**A crystal with the wanted effective hole mass among crystals that contain tellurium**

Which of the 13 crystals that contain tellurium has an effective hole mass of 0.460 mₑ, give or take 0.010 mₑ? I checked one candidate at a time with PBE+D3(BJ) calculations in SIESTA 5.4.2.

Here is the minimum direct gap for each candidate, taken from earlier calculations:

| candidate | structure | minimum direct gap (eV) |
|---|---|---|
| Zn6Te4SeS | C222 | 1.16 |
| MgZn3Te4 | Pmm2 | 1.52 |
| MgZn2CdTe4 | Cm | 1.45 |
| Li2Te | antifluorite | 3.41 |
| Na2Cd3Te4 | P-43m | 1.10 |
| MgZn3Te2S2 | P3m1 | 0.62 |
| Mg3Ag2Te4 | P-43m | 1.07 |
| Ga2TeSe | P-3m1 | 0.37 |
| Al4Te2SeS | P3m1 | 1.31 |
| Mg4CdTe5 | R3m | 1.85 |
| Cd6Te4SeS | C222 | 0.67 |
| BaAuTeF | P4/nmm | 0.92 |
| AlAgTe2 | I-42d | 1.35 |

To choose, I relied on what earlier results show for crystals that contain tellurium: where the minimum direct gap is larger, the effective hole mass is mostly larger too. First up was Cd6Te4SeS, with a result of 0.167 mₑ. Too low, so I picked Mg4CdTe5, whose minimum direct gap of 1.85 eV is larger. Its result was 0.397 mₑ. To bring the value up, I chose Li2Te, with a larger minimum direct gap of 3.41 eV, and it gave 0.459 mₑ. That puts it within the tolerance, so I stopped the search with this crystal.